# A wanted effective electron mass among crystals that contain boron: search notes

Among 11 crystals that contain boron, I want the one whose effective electron mass comes to 0.43 mₑ within 0.01 mₑ. The effective electron mass is calculated with LDA in CP2K 2026.2, candidate by candidate. The structures were relaxed beforehand with rev-vdW-DF2, not with the method used here. I collect the band gap of each candidate from earlier calculations in the table below.

| candidate | structure | band gap (eV) |
|---|---|---|
| ScAlB2N4 | P3m1 | 1.10 |
| B2SbN3 | C2/m | 0.57 |
| InB2N3 | Cmcm | 0.49 |
| AlB5P2N4 | Cm | 0.61 |
| InBN2 | Pmmn | 0.59 |
| B2SbN3 | P-3m1 | 0.36 |
| YAlB2N4 | P3m1 | 0.46 |
| AlBN2 | Pmm2 | 2.66 |
| InB2N3 | Amm2 | 0.32 |
| AlGa2B3N6 | R3 | 2.12 |
| Y2GaBN4 | Pmm2 | 0.38 |

I go by a trend from earlier results for crystals that contain boron: the ones with a larger band gap mostly also have a larger effective electron mass.

I begin with ScAlB2N4 and get 0.46 mₑ.

Too high, so next a crystal with a smaller band gap: AlB5P2N4, at 0.61 eV. It gives 0.97 mₑ.

AlB5P2N4 does not follow the guide: its result is further off. So band gap is not the only thing that matters, and I continue. Since the value is too high, I pick InB2N3 (Amm2), whose band gap is smaller at 0.32 eV. Result: 0.44 mₑ.

This is the crystal sought. Search finished after three runs.